Finding the pressure that gives CdO (rock salt) a chosen mean nearest-neighbour distance

For CdO (rock salt), the question is at which pressure the mean nearest-neighbour distance reaches 2.333 Å, within 0.003 Å. Calculations with PBEsol in VASP 6.6.1 answer it one run at a time. Only the following settings can be computed: 0, 4, 8 and 16 GPa.

We begin at 0 GPa, which gives 2.354 Å.

With the current result too high, physics offers a clear hint: pressure usually brings the atoms closer together. Following that hint, the search moves to 4 GPa, which gives 2.333 Å. This result is within the tolerance, which brings the search to an end.